### Screening crystals of four elements for a target refractive index

Target: a refractive index of 2.129, within 0.020, among 15 crystals of four elements. Candidates are calculated sequentially with r2SCAN+D3(BJ) in the unnamed code. The crystal structures were relaxed beforehand with r2SCAN. For reference, the table below lists the band gap of every candidate, taken from earlier calculations.

| candidate | band gap (eV) |
|---|---|
| Ca2LaTaO6 (C2/m) | 3.95 |
| Zn2BeSe2S (P3m1) | 2.53 |
| La4C4SO3 (Cm) | 2.86 |
| Cs4Sn4Br5Cl7 (Pm) | 3.23 |
| Mg2Cd2TeS3 (Cm) | 1.46 |
| Y2ScAu3O6 (C2/m) | 2.76 |
| Sc2NbSbO8 (Cm) | 3.79 |
| Al2GaInO6 (Cm) | 3.21 |
| Sc2TaNbO8 (P2) | 4.19 |
| TaNbBi2O8 (P2) | 2.71 |
| Si3GeN4O2 (P1) | 4.89 |
| Th4Se3SO4 (I4mm) | 1.31 |
| TaNbGa2O8 (Cm) | 4.16 |
| Si2GeSnO8 (P1) | 3.92 |
| TiGeN2O (Cc) | 2.97 |

For crystals of four elements, earlier calculations indicate that a lower refractive index mostly accompanies a larger band gap. The candidates are ranked accordingly.

1. First, Ca2LaTaO6 is calculated, giving 2.030.
2. Since the value is too low, Sc2NbSbO8 is tried next because of its smaller band gap of 3.79 eV. Its result is 1.998.
3. The result for Sc2NbSbO8 moved away from the target, contrary to the rule of thumb, so the band gap does not determine the outcome on its own. The search continues. As the value falls short of the target, a crystal with a smaller band gap is chosen next. This is Cs4Sn4Br5Cl7, at 3.23 eV, and the result is 1.886.
4. Against the rule of thumb, Cs4Sn4Br5Cl7 takes the value further from the target. Clearly the band gap is not all that matters, and the search goes on. As the value falls short of the target, a crystal with a smaller band gap is chosen next. This is Zn2BeSe2S, at 2.53 eV, and the result is 2.415.
5. Linear estimate for the band gap at the target: about 2.91 eV. Nearest remaining candidate: La4C4SO3, at 2.86 eV, giving 2.142.

This is the crystal the search was looking for, so it ends here.